We looked for the pressure at which Al9Ru2 (P2_1/c) has a volume per atom of 15.594 Å³, to within 0.040 Å³, using PBE in the unnamed plane-wave code. Calculations could be set up at 0, 1.5, 3 and 6 GPa and at no other settings.

The first run, at 0 GPa, gave 16.500 Å³.
Because pressure lowers the volume per atom and the last result was too high, the next setting followed directly: 1.5 GPa. Its run gave 16.255 Å³.
A linear estimate from the last two runs gave about 5.5 GPa. At 6 GPa, the nearest available setting, the result was 15.622 Å³.
That result met the target of 15.594 Å³, and no further runs were made.